Which of 13 crystals that contain lead has a minimum direct gap of 2.73 eV, within 0.10 eV? We calculate the minimum direct gap one candidate at a time with PBEsol in SIESTA. The structures come from a prior relaxation with r2SCAN. For each candidate, the mean atomic mass is already known:

\begin{tabular}{lrr}
\hline
candidate & structure & mean atomic mass (u) \\
\hline
BaSn2PbO6 & Amm2 & 68 \\
SiGePbO6 & P2 & 45 \\
BaSn2PbO6 & P4/mmm & 68 \\
ZnPbO2 & P2\_1/m & 76 \\
Pb2SeS & P3m1 & 131 \\
CaZr2PbO6 & Pmm2 & 53 \\
HfAl2PbO6 & P4/mmm & 54 \\
Sr2TiPbO6 & Fm-3m & 53 \\
HfSnPb2O6 & Pmm2 & 81 \\
BaScNbPbO6 & R3 & 58 \\
Pb4SeS3 & Pmmm & 125 \\
Sn4PbTe3S2 & I4mm & 113 \\
Zr2Pb4Sb2O13 & Imm2 & 70 \\
\hline
\end{tabular}

Among crystals that contain lead, a higher mean atomic mass mostly goes with a smaller minimum direct gap, according to earlier results. This guides our choice of candidates.

Sn4PbTe3S2 comes first. Its minimum direct gap is 0.20 eV. We need a lower mean atomic mass and take CaZr2PbO6, with 53 u. It returns 3.21 eV. That is too high, so we take a crystal with a higher mean atomic mass: BaSn2PbO6 (Amm2), with 68 u. It gives 1.07 eV. The result falls short of the target. Next comes HfAl2PbO6, whose mean atomic mass is lower at 54 u, and it yields 3.00 eV. A straight line through the last two results places the target at a mean atomic mass of about 56 u. Among the remaining candidates, BaScNbPbO6 comes nearest, with 58 u, and gives 2.68 eV. That matches the target 2.73 eV within the tolerance, and the search stops at this crystal after five runs.